The aim was to find, among 14 films with (0001) faces, a crystal whose electron affinity is 1.2 eV to within 0.1 eV. Each candidate was calculated separately using PBE in SIESTA. Before these calculations, the structures were relaxed with a different method, PBEsol.

The table below gives the band gap of the candidates, taken from earlier calculations.

```
candidate        crystal structure                     film  band gap (eV)
Si3N4(0001)                 P6_3/m                    5.8 Å            2.3
Ge(0001)                  P6_3/mmc          6.6 Å, H-capped            0.9
MgTi2GeO6(0001)                  –   9 Å, Ge at the surface            2.5
CdSnO3(0001)                   R-3                   20.0 Å            1.3
Al3InO6(0001)                    –   9 Å, In at the surface            2.2
Ga2O3(0001)                   R-3c                    4.5 Å            2.5
Al8In2O15(0001)                  –  11 Å, In at the surface            2.2
MgTi2SnO6(0001)                  –   9 Å, Sn at the surface            2.9
Y2O3(0001)                    R-3c                    7.5 Å            3.2
Lu2S3(0001)                   R-3c                    6.0 Å            1.7
La2O3(0001)                  P-3m1                    6.0 Å            4.1
GeSn(0001)                    R-3m          7.1 Å, H-capped            0.3
MgTiO3(0001)                     –   9 Å, Mg at the surface            3.7
AlGaO3(0001)                   R-3                   17.7 Å            3.9
```

Among films with (0001) faces, a larger band gap has generally gone together with a smaller electron affinity in earlier results. The selection here is guided accordingly.

The first candidate is MgTi2GeO6(0001), with a calculated electron affinity of 3.6 eV.

That is too high, so the next candidate should have a larger band gap: La2O3(0001), at 4.1 eV. It gave 1.3 eV.

The result agrees with 1.2 eV, which identifies this crystal as the one sought.